### Finding a target surface energy within films with (111) faces

Here 8 films with (111) faces are searched for a surface energy of 0.156 J/m², within 0.030 J/m². PET-MAD-S 1.6+D3(BJ) runs in UPET 0.3.1 take them one after another. Below, the mean nearest-neighbour distance of each candidate, taken from earlier calculations.

| candidate | crystal structure | film | mean nearest-neighbour distance (Å) |
|---|---|---|---|
| Li2S(111) | antifluorite | 13.1 Å | 2.42 |
| Li2Te(111) | antifluorite | 11.2 Å | 2.75 |
| Cs2SnBr6(111) | Fm-3m | 6.2 Å | 2.87 |
| Cs2SnI6(111) | Fm-3m | 6.7 Å | 3.11 |
| SrF2(111) | fluorite | 16.6 Å | 2.49 |
| Ag2O(111) | Pn-3m | 8.1 Å | 2.06 |
| Mg2Ge(111) | antifluorite | 14.8 Å | 2.72 |
| CaCl2(111) | fluorite | 7.6 Å | 2.89 |

Earlier results for films with (111) faces show that a larger mean nearest-neighbour distance mostly goes with a lower surface energy. This guides the choice. Li2S(111) comes first, with a surface energy of 0.598 J/m². Too high. A crystal with a larger mean nearest-neighbour distance comes next: Cs2SnBr6(111), at 2.87 Å. It gives 0.153 J/m². Done in two runs: this crystal is the one that was looked for.